The question is at which biaxial strain in the (0001) plane the minimum direct gap of Si3GeO8 (R-3) reaches 3.08 eV, within 0.10 eV. Calculations with PBEsol in VASP 6.6.1 answer it. Calculations are available only at -1.5, 0, +1.5 and +3 %, so the answer must be chosen from these settings.

The search begins at 0 % with a value of 2.87 eV. The value is below the target. As a single point gives no direction, the next run is at +3 %, which yields 2.01 eV. With the previous step leading away from the target, a run on the opposite side at -1.5 % gives 3.36 eV. Neither -1.5 % nor 0 % reaches 3.08 eV within the tolerance, although their results enclose it and the two settings are neighbours. The better of them is 0 %, giving 2.87 eV. A straight line between their results meets the target at about -0.6 %.